Which of these 13 crystals that contain tantalum has a volume per atom of 19.26 Å³, within 0.30 Å³? I calculate the volume per atom one candidate at a time, with PBE+D3(BJ) in VASP.

The mean atomic mass is known in advance for all candidates:

```
candidate   structure  mean atomic mass (u)
Ta2SeS4          C2/m                 81.30
Ta2NbReS8        P3m1                 74.79
TaWSe4          P-3m1                113.45
Ta2W2Se7S          Cm                109.54
TaWSe2S2         P3m1                 97.81
TaNb3TeS7          Cm                 67.64
TaSbI            P3m1                143.20
TaGaF5           Immm                 49.38
TaWTeSe3         Imm2                121.55
TaSeS             R3m                 97.33
TaIrTe4        Pmn2_1                147.26
TaAlTe4         P-6m2                119.72
HfTa2MoSe8       P3m1                105.68
```

Previous results for crystals that contain tantalum link mean atomic mass and volume per atom. Those with a higher mean atomic mass mostly have a larger volume per atom, and I choose on that basis.

TaWSe4 comes first. It gives 20.63 Å³. Too high. Moving to a lower mean atomic mass, the next choice is TaWSe2S2 (97.81 u), which yields 19.31 Å³. So this is the one, and I stop here.